## Crystals of four elements screened for a prescribed shear modulus

This section describes a search among 13 crystals of four elements for a shear modulus of 21.6 GPa, with a tolerance of 4.0 GPa. Calculations are performed with PET-OMAD-S in UPET, one candidate at a time.

For each candidate, the mean nearest-neighbour distance obtained in earlier calculations is shown below.

| candidate | structure | mean nearest-neighbour distance (Å) |
|---|---|---|
| LiYInP2 | Pmmm | 2.627 |
| ScAl2GaN4 | P-42m | 1.938 |
| Hf3Ti2NbN6 | C2/m | 2.175 |
| ZnAl4As4S | R3m | 2.401 |
| AlGaTeS2 | Cc | 2.339 |
| Sn3Pb3Te5S | Pmmm | 3.100 |
| Al3Ga2SbAs4 | R3m | 2.473 |
| AlIn5B2P8 | Pm | 2.252 |
| Mg12BiAs6P | R-3m | 2.657 |
| NbWSi2Ge2 | Cm | 2.655 |
| ZrTi3Ni4Sn4 | P-43m | 2.553 |
| Ga4SbP2N | P-4m2 | 2.269 |
| Zr2AlWN4 | Cm | 2.071 |

Candidates are selected using a trend found in earlier results for crystals of four elements: those with a larger mean nearest-neighbour distance mostly have a lower shear modulus.

As the first candidate, ZrTi3Ni4Sn4 is calculated, and its shear modulus comes out as 69.2 GPa. This result is above the target, so a crystal with a larger mean nearest-neighbour distance is taken next: Sn3Pb3Te5S, whose mean nearest-neighbour distance is 3.100 Å. It gives 21.5 GPa. With this result inside the tolerance, the crystal is identified as the one sought, after two runs.